The aim is to find the biaxial strain in the (10-10) plane at which Rh5B4 (P6_3/mmc) has a volume per atom of 10.649 Å³ (within 0.020 Å³), using PET-MAD-S 1.6 calculations carried out with UPET. Only the settings -1.2, 0, +1.2 and +2.4 % were accessible in the calculations.

Starting at 0 %, the calculation yields 10.761 Å³. Given that stretching a crystal usually gives it more volume, and that the value so far is too high, the next setting is −1.2 %. It gives 10.656 Å³. Since this is within the tolerance, no further runs are needed, and the search is complete after two runs.